A target formation energy among crystals that contain rubidium

The search asks which of 15 crystals that contain rubidium has a formation energy of -2.0164 eV/atom, within 0.0800 eV/atom. The formation energy is calculated with LDA in the unnamed plane-wave code, one candidate at a time. The table below shows the mean nearest-neighbour distance of every candidate, as known from earlier calculations.

```
candidate                  mean nearest-neighbour distance (Å)
Rb2TeBr6 (Fm-3m)                                          2.90
RbLiTaNbO6 (R3m)                                          2.00
Rb2TeBr3Cl3 (Fmm2)                                        2.81
Rb2TeBrCl5 (I4mm)                                         2.76
Cs2RbTaO8 (I-42m)                                         1.85
CsRb4 (C2/m)                                              4.64
Rb2TeBr5Cl (I4mm)                                         2.86
Cs2RbTaSe8 (I-42m)                                        2.62
RbVMnO6 (Imma)                                            1.92
RbAgF3 (cubic perovskite)                                 2.30
Cs2RbTaS8 (I-42m)                                         2.40
Rb3TaO8 (I-42m)                                           1.83
Rb2TeCl6 (Fm-3m)                                          2.74
Rb2TaNbO6 (P4/mmm)                                        2.16
RbVCrO6 (Imma)                                            1.92
```

The choice of candidates followed a trend seen in earlier results for crystals that contain rubidium, where a larger mean nearest-neighbour distance mostly comes with a higher formation energy.

The search begins with Rb2TeBrCl5, and the calculation gives -1.4608 eV/atom. Since the value lies above the target, the search moves to a smaller mean nearest-neighbour distance and takes RbAgF3 (2.30 Å), which yields -2.0341 eV/atom. With this the search ended, since this crystal meets the target of -2.0164 eV/atom, after two runs in total.